Shear strain between [11-20] and [1-100] as a means of setting the band gap of GaInN2 (R3m)

The aim is to find the shear strain between [11-20] and [1-100] that brings the band gap of GaInN2 (R3m) to 1.098 eV with a tolerance of 0.005 eV. Calculations are carried out at the HSE06@PBE level in GPAW. The calculations employ structures relaxed in advance with r2SCAN. Runs are available exclusively at 0, +1.2, +2.4 and +3.6 %, and no intermediate settings were examined.

Starting at 0 %, we obtain 1.152 eV. The starting setting lay at the end of the available range and produced a value that was too high. Only settings on one side are thus admissible, and +2.4 %, tested next, gives 1.095 eV. As this matches 1.098 eV within the tolerance, the procedure is complete after two runs. Interpolation between runs places the exact target of 1.098 eV at approximately +2.27 %.